The aim is to find, among 10 crystals that contain tantalum, one whose bulk modulus is 174.1 GPa within 3.0 GPa. Candidates are done one at a time, with PET-MAD-S 1.6 in UPET.

For each candidate, the formation energy is already known from earlier calculations. The values follow.

```
candidate,structure,formation energy (eV/atom)
TaWSi4,C2/m,-0.3405
TaNbN,P4/nmm,-0.8621
TaN,P-62m,-1.2987
Ta2SiGe,Pmmm,-0.1181
TaNbC2,P4/mmm,-0.7160
Zr4Ta3N7,C2/m,-1.5407
TiTaW6,Pmmm,-0.0756
TaNbTeC,Imm2,-0.0834
TaNbN,P1,-1.0578
TaAlRu2,P4/mmm,-0.7355
```

For crystals that contain tantalum, earlier results link formation energy and bulk modulus. A higher formation energy usually comes with a lower bulk modulus. The next candidate is chosen on this basis. Zr4Ta3N7 goes first and gives 229.9 GPa. Since this exceeds the target, the search moves to a higher formation energy. TaAlRu2 has -0.7355 eV/atom and gives 204.3 GPa. The result lies above the target. Next is TaWSi4, with a higher formation energy of -0.3405 eV/atom. It gives 171.4 GPa. Its value meets the target of 174.1 GPa. This is the crystal that was looked for.